For Ca (I4/mmm), the strain along [001] under uniaxial stress giving a uniaxial stress of 0.030 GPa, with a tolerance of 0.003 GPa, was searched for. The calculations were carried out at the PBE level using GPAW 26.7.0. For this search, computations are limited to the settings -2, -1, +1 and +2 %.

The starting point was −2 %, for which −0.145 GPa was found. A value that is too low has been obtained up to this point. Since more stretching needs more tensile stress, the setting +1 % is selected next, and the result is 0.024 GPa.

As the last step fell short in the correct direction, the next run was performed at +2 %. It gave 0.032 GPa. The tolerance is met, and the search is concluded with three runs in total. The setting at which exactly 0.030 GPa would be obtained is estimated by interpolation at about +1.75 %.